At which biaxial strain in the (001) plane does the density of Cs2NaFeF6 (Fm-3m) come to 4.63 g/cm³, within 0.01 g/cm³? Calculations with PBEsol in GPAW are used to answer this. Calculations are available only at the following settings: -4.5, -3, -1.5 and 0 %.

The first setting tried is -4.5 %, and the value there is 4.81 g/cm³.

Because stretching a crystal usually lowers its density, a value that is too high points the search towards -3 %, where the result is 4.76 g/cm³.

Drawing a straight line through the last two results gives about +0.9 % for the target. The run is made at 0 %, the nearest available setting, and yields 4.63 g/cm³.

That is close enough to 4.63 g/cm³, and no further runs are made. In total three runs were needed.